The task: find the biaxial strain in the (001) plane that gives ZnAl2O4 (spinel) a minimum direct gap of 4.346 eV, within 0.020 eV. We calculate with LDA in SIESTA 5.4.2. r2SCAN provides the relaxed structures. The calculations here start from them. Our data set gives results at -2.4, -1.2, 0, +1.2 and +2.4 % only.

The first run, at −1.2 %, gives 4.269 eV. Too low. To find the direction we need a second point. At 0 % the result is 4.188 eV. A straight line through the last two runs reaches the target at about −2.3 %. The nearest available setting is −2.4 %. It gives 4.348 eV. This meets the target of 4.346 eV. The search ends.